Question: which of 12 crystals of four elements reaches a band gap of 1.28 eV, within 0.10 eV? I compute candidates one by one using PBE in GPAW. Each candidate's mean atomic mass is known in advance. The table gives it.

| candidate | mean atomic mass (u) |
|---|---|
| Sc2AlInN4 (Cmmm) | 36.0 |
| HfAg2WS6 (R3) | 77.0 |
| Mg2CdPI3 (P4/mmm) | 81.8 |
| Ag2P2Te5S (C2) | 94.8 |
| K2CuBiCl6 (Fm-3m) | 56.3 |
| Hf3SnPb2O9 (P4/mmm) | 80.8 |
| Al6Sb3As2P (Pmm2) | 59.0 |
| Mg2SiGeN4 (I-4) | 25.7 |
| AlB4Sb2As3 (Imm2) | 53.9 |
| B4BiSbAs2 (P-42m) | 65.5 |
| TaV2SbO10 (Pm) | 40.3 |
| Zr2HfTiO8 (C222) | 44.7 |

For crystals of four elements, earlier results show mean atomic mass and band gap mostly moving in opposite directions: a higher mean atomic mass usually means a smaller band gap. I pick candidates accordingly. First, Mg2SiGeN4: 3.23 eV. Too high. I pick Al6Sb3As2P, with a higher mean atomic mass of 59.0 u, and get 0.60 eV. Fitting a straight line to the last two results gives a mean atomic mass of about 50.4 u. The nearest candidate left is AlB4Sb2As3, at 53.9 u, which gives 0.56 eV. Contrary to the rule of thumb, the result for AlB4Sb2As3 drifted away from the target. The mean atomic mass is not the only factor. Since the value falls short, I move to a lower mean atomic mass and choose TaV2SbO10 (40.3 u). The result is 1.32 eV. It matches the target of 1.28 eV, and I stop after four runs.